Which of 10 crystals that contain barium reaches a density of states near the Fermi level of 0.31 states/eV per atom, to within 0.02 states/eV per atom? Candidates are calculated in turn with WC in SIESTA 5.4.2. Geometries come from a separate, earlier relaxation with PBEsol.

The search can draw on the mean atomic mass, which is known for every candidate:

\begin{tabular}{lr}
\hline
candidate & mean atomic mass (u) \\
\hline
BaCrSb2 (I4/mmm) & 108.2 \\
Ba2VCrS6 (P-3m1) & 57.0 \\
Ba2VGeS6 (P-3m1) & 59.1 \\
Ba2TiFeO6 (P4/mmm) & 47.4 \\
BaAl4 (I4/mmm) & 49.1 \\
BaPbO3 (cubic perovskite) & 78.5 \\
BaFe2AsP (I4mm) & 71.0 \\
BaLaFe2O6 (Fm-3m) & 48.4 \\
Ba2CaOsO6 (Fm-3m) & 60.1 \\
BaCo2As2 (I4/mmm) & 81.0 \\
\hline
\end{tabular}

Among crystals that contain barium, a higher mean atomic mass mostly goes with a higher density of states near the Fermi level, according to earlier results. The search uses this trend to pick the next candidate. First, BaFe2AsP is calculated, giving a density of states near the Fermi level of 0.58 states/eV per atom. Since the result exceeds the target, the next choice is BaLaFe2O6, whose mean atomic mass of 48.4 u is lower. It yields 0.31 states/eV per atom. This is the crystal that matches 0.31 states/eV per atom, found after two runs.